This search finds the thickness of a film with (11-20) faces that brings the mean nearest-neighbour distance of SiC (P3m1) to 1.732 Å, with a tolerance of 0.002 Å. All runs were done with non-SCC DFTB in DFTB+ 25.1. Only the settings 4.6, 6.2, 7.7 and 9.3 Å can be used here, so any value in between has to be judged from these runs.

We start at 4.6 Å. This gives 1.705 Å. Starting from an extreme setting, the first result was too low. Settings on that side are exhausted by definition, so we move inward to 7.7 Å. The result there is 1.731 Å. This falls inside the tolerance, so no further runs are needed. In total the search took two runs.